We search for the share of P replaced by As that brings the mean nearest-neighbour distance of MoP2 (C2/m) to 2.540 Å ± 0.008 Å. All runs use PBEsol in GPAW 26.7.0. Calculations can be done at 0, 25, 50, 75 and 100 % only.

The first run, at 0 %, gives 2.383 Å. The first run used a setting at one end of the range. Its result was too low. Only settings on one side remain, so the next run uses 25 %. It gives 2.424 Å.

From a straight line through the last two points, the target lies at about 96 %. The run at 100 % gives 2.535 Å. This lies within the tolerance. The search stops here, after three runs.